Calculations with r2SCAN in VASP are used to determine the biaxial strain in the (100) plane at which SrZrAl6O12 (C2) has a band gap of 4.03 eV, within 0.02 eV. The geometries come from an earlier relaxation with PBE. Because the runs were restricted to -3, -2, -1 and 0 %, intermediate settings are not considered here.

The first run, at -1 %, gives 3.81 eV.
A second run at -2 % serves to find the direction, as the first value is too low. This run yields 3.93 eV.
From a straight line through the latest two points, the target is expected at about -2.8 %. The next run therefore uses -3 %, the closest available setting, and yields 4.04 eV.
This lies within the tolerance, and the search ends.